Finding the strain along [010] under uniaxial stress that gives Ge4Se3S (Pm) the wanted transverse strain

We want the strain along [010] under uniaxial stress that brings the transverse strain of Ge4Se3S (Pm) to -0.384 %, allowing 0.040 % either way. Calculations with rev-vdW-DF2 in VASP settle this. Calculations are only available at the following settings: -1, -0.5, +0.5 and +1 %.

To begin with, we calculate at -0.5 % and get 0.224 %. With the value too high at this point, the physics helps: a crystal that is stretched in one direction usually shrinks across it. Following that, the next setting is +0.5 %, which gave -0.186 %.

A linear estimate based on the last two runs gives about +0.98 %. The closest available choice is +1 %, which yields -0.408 %. This meets the target of -0.384 % within the tolerance, so no further runs are needed.